Here I determine the biaxial strain in the (001) plane at which MnCdTe2 (Cm) reaches a strain normal to the plane of -1.6 %, within 0.2 %, by calculation with r2SCAN in VASP 6.6.1. For the calculations, I am limited to -2, -1, +1 and +2 %.

I start at +1 %, which gives -0.9 %. +2 % is the next setting I try, because the value is too high and a crystal that is stretched in a plane usually gets thinner across it. It yields -1.7 %. This satisfies the tolerance, so no further run is needed. I estimate by interpolation between the runs that exactly -1.6 % corresponds to about +1.88 %.